The task is to find which of 13 crystals that contain indium has an effective hole mass of 0.15 mₑ, within 0.03 mₑ. The effective hole mass is calculated for one candidate at a time with PBEsol in VASP. The following table lists the minimum direct gap for each candidate, taken from earlier calculations.

```
candidate   structure  minimum direct gap (eV)
AlInBN3          P2_1                      2.5
Sc6GaInN8        C2/m                      0.5
AlIn2N3            R3                      0.6
TaInPb2O6        I4/m                      2.3
Al5InN6          P31m                      3.0
Cs2InBiF6       Fm-3m                      1.9
Al2In2SbP3       Cmm2                      0.4
GaInBN3            Cm                      1.2
AlGa3In4N8        P-4                      0.6
Al2GaIn2N5         C2                      1.4
CsInCl2          Cmcm                      1.4
Al2InBN4        P-42m                      2.0
Ga4InAs3P2        R3m                      0.5
```

The choice of candidate follows a trend from earlier results for crystals that contain indium: where the minimum direct gap is larger, the effective hole mass is mostly larger as well.

1. First calculated is AlIn2N3. Its effective hole mass comes out as 0.30 mₑ.
2. To lower the result, the search moves to a smaller minimum direct gap, choosing Al2In2SbP3 (0.4 eV). Its result is 0.17 mₑ.

With this value inside the tolerance, the crystal is the one sought, and the workflow finishes after two runs.